We look for the biaxial strain in the (001) plane at which WMoSi4 (P2) has a volume per atom of 13.688 Å³, within 0.050 Å³, and run PET-OMat-S calculations in UPET to find it. Runs exist only at the following settings: -3, -1.5, 0, +1.5 and +3 %.

The search begins at −1.5 %, which gives 13.336 Å³. So far the result is too low. Because stretching a crystal usually gives it more volume, the next run uses +1.5 % and obtains 13.823 Å³. A straight line through the two latest runs hits the target at roughly +0.7 %. At 0 %, the nearest available setting, the result is 13.575 Å³. No setting meets the target. The results at 0 % and +1.5 %, two neighbouring settings, bracket 13.688 Å³, but neither lies within the tolerance. The closest is 0 %, with 13.575 Å³, and a straight line between the two results reaches the target at about +0.7 %.